We look for a formation energy of -0.9216 eV/atom, within 0.1000 eV/atom, among 12 crystals of space group R3, calculating one candidate at a time with PBE in VASP. From earlier calculations we already know the mean nearest-neighbour distance for each candidate:

```json
[
  {"candidate": "Pd4Te7S", "mean nearest-neighbour distance (Å)": 2.6942},
  {"candidate": "GaIn3S6", "mean nearest-neighbour distance (Å)": 2.5253},
  {"candidate": "LiTi2SbS6", "mean nearest-neighbour distance (Å)": 2.4280},
  {"candidate": "Ag3SI", "mean nearest-neighbour distance (Å)": 2.6568},
  {"candidate": "Na2TaNbSe6", "mean nearest-neighbour distance (Å)": 2.5326},
  {"candidate": "Na2TaNbO6", "mean nearest-neighbour distance (Å)": 2.0261},
  {"candidate": "Ti2FeCoO6", "mean nearest-neighbour distance (Å)": 1.9224},
  {"candidate": "Al5GaN6", "mean nearest-neighbour distance (Å)": 1.9059},
  {"candidate": "Na2TaNbS6", "mean nearest-neighbour distance (Å)": 2.4057},
  {"candidate": "Ru4Ge3Pb", "mean nearest-neighbour distance (Å)": 2.5250},
  {"candidate": "ScAlGaInO6", "mean nearest-neighbour distance (Å)": 1.9651},
  {"candidate": "Y2ScInO6", "mean nearest-neighbour distance (Å)": 2.1445}
]
```

Earlier results for crystals of space group R3 show that those with a larger mean nearest-neighbour distance mostly have a higher formation energy. We use this to guide the choice.

1. We start with Pd4Te7S. Its formation energy comes out as -0.2555 eV/atom.
2. Too high. We pick a crystal with a smaller mean nearest-neighbour distance, GaIn3S6 (2.5253 Å), and get -0.4986 eV/atom.
3. Draw a straight line through the last two results: it reaches the target at a mean nearest-neighbour distance of about 2.2314 Å. Among those left, Y2ScInO6 with 2.1445 Å is nearest. Its result is -3.0468 eV/atom.
4. The last two results give a linear estimate of about 2.4621 Å for the mean nearest-neighbour distance. Of the remaining crystals, LiTi2SbS6, at 2.4280 Å, is nearest, and it gives -0.9805 eV/atom.

So this is the crystal we wanted, found after four runs.